Calculations with VASP 6.6.1 at the PBE level were carried out candidate by candidate to find which of 11 sheets that contain tellurium has a maximum atomic spin moment of 3.6 μB within 0.1 μB.

Earlier calculations provide the mean nearest-neighbour distance for every candidate, as summarized below.

```
candidate	mean nearest-neighbour distance (Å)
NiBi2Te2S2	2.77
HfMoTe2Se2	2.66
MnBi2Te2S2	2.83
VWTeSe3	2.56
V2TeSe3	2.54
CrBi2Te2S2	2.80
VMoTe2Se2	2.58
MnGaBiTe4	2.87
MnAlGaTe4	2.68
HfMnPTe2	2.63
CrGeTe3	2.62
```

For sheets that contain tellurium, earlier results indicate that the maximum atomic spin moment is mostly larger where the mean nearest-neighbour distance is larger. We use this to guide the choice. A first calculation for VWTeSe3 gives 0.7 μB. Since the result falls short of the target, we moved to a larger mean nearest-neighbour distance and calculated NiBi2Te2S2 (2.77 Å), obtaining 1.1 μB. Being too low, this led us to a candidate with a larger mean nearest-neighbour distance, namely MnGaBiTe4 (2.87 Å), for which the calculation gives 4.0 μB. On a linear estimate from the two most recent results, the target corresponds to a mean nearest-neighbour distance near 2.86 Å. The closest remaining candidate is MnBi2Te2S2, at 2.83 Å. Its result is 4.3 μB. The value for MnBi2Te2S2 departs further from the target, against the expected trend, so the mean nearest-neighbour distance is evidently not the only factor. With the result above the target, we turned to CrBi2Te2S2, whose mean nearest-neighbour distance of 2.80 Å is smaller, and found 3.6 μB. With this result, the search has found the crystal it was looking for, after five runs.